Using Quantum ESPRESSO with PBEsol, runs for Zr3Ti3In2C2 (P-4m2) at different values of biaxial strain in the (001) plane are made until the volume per atom comes within 0.03 Å³ of 16.93 Å³. Available settings for the runs: 0, +0.75, +1.5 and +2.25 %, and no others.

The search starts at +1.5 %, which gives 17.14 Å³. With the value too high and the fact that stretching a crystal usually gives it more volume, 0 % is the next setting to run. It yields 16.76 Å³. From the last two runs, a linear estimate gives roughly +0.67 %. The closest setting that can be run is +0.75 %, and it yields 16.95 Å³. Close enough to 16.93 Å³. Done after three runs.